Value of the biaxial strain in the (001) plane for a chosen density in Ga5In3N8 (Pm)

The density of Ga5In3N8 (Pm) should reach 6.08 g/cm³, within 0.01 g/cm³. The biaxial strain in the (001) plane needed for this is found from PW91 calculations in SIESTA 5.4.2. Calculations are available only at the following settings: 0, +0.5, +1 and +1.5 %.

Starting at 0 %, the value comes out as 6.21 g/cm³. Because stretching a crystal usually lowers its density and the value so far is too high, +1 % is the setting to try next. It gives 6.13 g/cm³. Drawing a straight line through the last two results puts the target near +1.62 %. At +1.5 %, the nearest setting, the value is 6.09 g/cm³. This is within the tolerance, which ends the search after three runs.

The following table gives every run in order of execution.

```
strain (%),density (g/cm³)
0,6.21
1,6.13
1.5,6.09
```